# Matching a set Fermi velocity across crystals that contain lead

The search covers 13 crystals that contain lead. Its aim is a Fermi velocity of 6.9 ×10⁵ m/s, within 0.3 ×10⁵ m/s. Each step is one calculation with PBEsol in FLEUR. These calculations start from structures relaxed with r2SCAN.

The following table lists each candidate with its mean atomic mass.

| candidate | structure | mean atomic mass (u) |
|---|---|---|
| Au3Pb | Fm-3m | 199.53 |
| PbSb | P6/mmm | 164.48 |
| YPb3 | Cu3Au type | 177.63 |
| HgPbTeSe | R3m | 153.59 |
| Mn3Pb | Cu3Au type | 93.00 |
| GeSnPb2 | P-4m2 | 151.44 |
| Fe2CoPb | F-43m | 94.46 |
| ZrPbPI | R3m | 114.07 |
| IrPb | R-3m | 199.71 |
| PbSe | CsCl type | 143.09 |
| BaAlPb | P-6m2 | 123.84 |
| GePb2C | R3m | 124.76 |
| IrPb | CsCl type | 199.71 |

Among crystals that contain lead, a higher mean atomic mass mostly goes with a higher Fermi velocity. This rule comes from earlier results. It is used to pick the next candidate.

The calculation for Fe2CoPb comes first. Its Fermi velocity is 3.0 ×10⁵ m/s. This is below the target. The next candidate should have a higher mean atomic mass. The choice is GeSnPb2 (151.44 u), which gives 6.9 ×10⁵ m/s. The crystal matches the target within the tolerance. No further candidates are needed.